A search among crystals with the rock-salt structure for a crystal with a given band gap

We look for a crystal among 8 crystals with the rock-salt structure whose band gap is 4.8 eV, to within 0.2 eV. Each candidate is calculated separately with PBE+SOC, using FLEUR. We took the crystal structures from an earlier relaxation with r2SCAN.

For every candidate, the mean atomic mass is known beforehand. It is given in the following table.

| candidate | mean atomic mass (u) |
|---|---|
| GeTe | 100.11 |
| CsCl | 84.18 |
| NaCl | 29.22 |
| RbI | 106.18 |
| LiI | 66.92 |
| NaI | 74.95 |
| RbCl | 60.46 |
| AgCl | 71.66 |

Previous results for crystals with the rock-salt structure suggest a rule we can use here: a higher mean atomic mass mostly comes with a smaller band gap. We pick candidates accordingly.

1. The first calculation, for AgCl, gives 0.9 eV.
2. The result is below the target. We therefore choose a candidate with a lower mean atomic mass, namely NaCl (29.22 u), and obtain 5.2 eV.
3. The value exceeds the target. A candidate with a higher mean atomic mass is RbCl (60.46 u), and its result is 4.9 eV.

This crystal is therefore the one we were looking for, and the search ends after three runs.